**Searching among crystals that contain sulfur for a wanted minimum direct gap**

Using r2SCAN+D3(BJ) in GPAW, we calculate the minimum direct gap of one candidate at a time, looking among 13 crystals that contain sulfur for one that gives 2.15 eV within 0.06 eV. The structures used here were relaxed beforehand with PBEsol, another method. For every candidate, the mean atomic mass is already known. The table lists it.

\begin{tabular}{lr}
\hline
candidate & mean atomic mass (u) \\
\hline
Ga2SeS (Pmn2\_1) & 63 \\
MgHgS2 (P6\_3mc) & 72 \\
Zn2Cd2SeS3 (P3m1) & 66 \\
ZnHgS2 (P6\_3mc) & 83 \\
Zn2SeS (R3m) & 60 \\
ZnAg2SnS4 (I-42m) & 66 \\
In2SeS (Pmn2\_1) & 85 \\
Zn2SeS (Cm) & 60 \\
Cs2S3 (Cmc2\_1) & 72 \\
Zn3Cd3Se5S (P3m1) & 80 \\
Al2SeS (Pmn2\_1) & 41 \\
ZnCd3S4 (P-4m2) & 66 \\
Zn2Be2Te3S (Cm) & 70 \\
\hline
\end{tabular}

Among crystals that contain sulfur, earlier results show that the minimum direct gap is mostly smaller when the mean atomic mass is higher. This guides our choice of candidate. Our first calculation is for ZnHgS2, with a result of 0.90 eV. We are below the target, so we go to Zn2SeS (R3m), whose mean atomic mass of 60 u is lower. This gives 2.10 eV. This is within the tolerance of the target, so this crystal is the one we were looking for.